### Tuning the density of MgZnSiGeO6 (R3) through the biaxial strain in the (0001) plane

To find the biaxial strain in the (0001) plane at which MgZnSiGeO6 (R3) attains a density of 4.899 g/cm³, within 0.020 g/cm³, we performed a series of PET-OMat-S+D3(BJ) calculations with UPET. Since runs are possible only at -3, -1.5, 0, +1.5 and +3 %, the answer is restricted to these values.

At 0 %, the initial run gives 5.018 g/cm³. It is known that stretching a crystal usually lowers its density. As the current result was too high, this pointed to +3 % as the next setting, and the run there gave 4.811 g/cm³. A straight line through the last two results reaches the target at about +1.7 %. The nearest available setting is +1.5 %, which gives 4.913 g/cm³. This value lies within the tolerance, so the search was complete after three runs.

The following table reports each of these runs in turn, following the order in which they were performed.

| strain (%) | density (g/cm³) |
|---|---|
| 0 | 5.018 |
| 3 | 4.811 |
| 1.5 | 4.913 |